The question is at what share of Sc replaced by Al the maximum zone-centre vibration frequency of ScInN2 (R3m) equals 676 cm⁻¹, give or take 6 cm⁻¹. Each run is a PBEsol calculation in the unnamed plane-wave code. Only a fixed set of settings can be run here: 0, 33.3, 66.7 and 100 %.

A first run at 100 % comes out at 714 cm⁻¹. Too high on the first run, at the edge of the range. Only one direction is left to search. With 33.3 %, the result is 633 cm⁻¹. Drawing a straight line through the last two results gives roughly 69 %. The nearest setting we can use is 66.7 %, and it gives 674 cm⁻¹. Good enough. The search is finished.